Task: among 14 crystals of the CsCl type, find one with a longitudinal speed of sound of 4.28 km/s ± 0.10 km/s. Each candidate is calculated separately with MACE-MPA-0 in MACE. The volume per atom of each candidate is known from earlier calculations:

| candidate | volume per atom (Å³) |
|---|---|
| ZrOs | 17.8 |
| HfMn | 16.0 |
| AlNi | 12.0 |
| AlPd | 14.4 |
| YZn | 22.9 |
| InPd | 17.8 |
| HfRu | 17.1 |
| LiPb | 22.9 |
| MnCo | 11.9 |
| YRh | 20.3 |
| FeMo | 13.4 |
| AlCo | 11.6 |
| HfPd | 18.4 |
| YAu | 23.5 |

The volume per atom serves as a guide here, since earlier results for crystals of the CsCl type show that a larger volume per atom mostly comes with a lower longitudinal speed of sound.

The calculation for FeMo, the first candidate, yields 5.08 km/s. Since that is too high, HfMn, with a larger volume per atom of 16.0 Å³, is next. Result: 4.35 km/s. This crystal is the one sought, and the search ends here.